You wanted to know which of the 10 crystals that contain manganese has a density of 6.65 g/cm³, within 0.20 g/cm³. Since the density has to be calculated for one candidate at a time, I ran them one after another with PBE in Quantum ESPRESSO 7.5. The mean atomic mass was known beforehand for all candidates, and I have listed it in the table below.

\begin{tabular}{lrr}
\hline
candidate & structure & mean atomic mass (u) \\
\hline
CaMnO3 & Pnma & 28.6 \\
MnPbO4 & Cmmm & 54.4 \\
Mn2SO4 & P2/c & 29.4 \\
Li2MgMn3O8 & R-3m & 23.6 \\
MnCoNi2 & F-43m & 57.8 \\
MnCdSe2 & I-42d & 81.3 \\
ScMnAu4 & C2/m & 148.0 \\
BaMnO3 & P6\_3/mmc & 48.1 \\
MnPtTe2 & P-3m1 & 126.3 \\
MnCdSe2 & P-3m1 & 81.3 \\
\hline
\end{tabular}

For crystals that contain manganese, earlier results show the mean atomic mass and density mostly rise together: where the mean atomic mass is higher, the density is mostly higher as well. That guided the choice. My first choice was Li2MgMn3O8, and its density turned out to be 3.89 g/cm³. That is too low, so next I took a crystal with a higher mean atomic mass: MnCoNi2, whose mean atomic mass is 57.8 u. It gave 8.31 g/cm³. From a straight line through the last two results I estimated a mean atomic mass of about 45.0 u, and BaMnO3, at 48.1 u, was the closest one still untried. Its result was 5.66 g/cm³. On a straight line through the previous two points the target falls at a mean atomic mass of about 51.7 u. Taking the nearest candidate left, MnPbO4 (54.4 u), gave 7.50 g/cm³. We have now finished four runs without finding a suitable crystal. Taken together, the search rule and the results suggest a mean atomic mass somewhere between 48.1 u and 54.4 u, with 6.65 g/cm³ as the value we were after, but there is no candidate left to try in that range. For reference, the closest value came from MnPbO4, which gave 7.50 g/cm³.